I wanted to find, among 11 crystals of space group Imm2, one with a minimum optical phonon frequency of 44 cm⁻¹ give or take 5 cm⁻¹. Each candidate was calculated in turn with PET-OMat-S in UPET. For each candidate, the bulk modulus is known from earlier calculations and is shown below.

```
candidate,bulk modulus (GPa)
AlGaInSb3,42.2
TaNbMo2P4,196.6
Ca2MgHgPd,42.4
MgHg2Te2Se,36.0
Nb2AsP,171.7
ZrMoP2,157.2
TaNbVC3,286.5
In3SbP2,48.6
CoNiIrSi6,169.4
Al7As6P,69.3
Ga3SbPN,73.0
```

I chose the next candidate using a trend from earlier results: for crystals of space group Imm2, a higher bulk modulus mostly means a higher minimum optical phonon frequency.

I began with Ga3SbPN. Its minimum optical phonon frequency comes out at 66 cm⁻¹.

With the value too high, the next candidate is MgHg2Te2Se, with a lower bulk modulus (36.0 GPa). It yields 19 cm⁻¹.

The straight line through the last two points hits the target around a bulk modulus of 55.7 GPa. In3SbP2 is closest among the rest, with 48.6 GPa, and gives 49 cm⁻¹.

So this is the crystal I was looking for.